Target density: a search over crystals of space group Pmmm

Calculations with SevenNet-l3i5 in SevenNet 0.13.0 are run on 8 crystals of space group Pmmm, one after the other, until one has a density of 8.6 g/cm³ within 0.3 g/cm³.

For each candidate, the mean atomic mass is known in advance. The values are:

| candidate | mean atomic mass (u) |
|---|---|
| MnNi2Pt | 92 |
| Hf3Ti5N8 | 55 |
| Al7Co4Ir | 51 |
| AlCo2Pt | 85 |
| Zr2HfSiO8 | 43 |
| FePt3 | 160 |
| BaMgZrHfO6 | 53 |
| Ti3Al5 | 35 |

In earlier results for crystals of space group Pmmm, mean atomic mass and density mostly rise together. We pick candidates with this in mind. The search begins with BaMgZrHfO6. The calculated density is 6.0 g/cm³. The value is below the target, so we pick a higher mean atomic mass. AlCo2Pt has 85 u and gives 11.1 g/cm³. From a straight line through the last two points, the target lies near a mean atomic mass of 69 u. We take Hf3Ti5N8, at 55 u, and get 8.8 g/cm³. That is within the tolerance, so this crystal is the one sought. The search took three runs.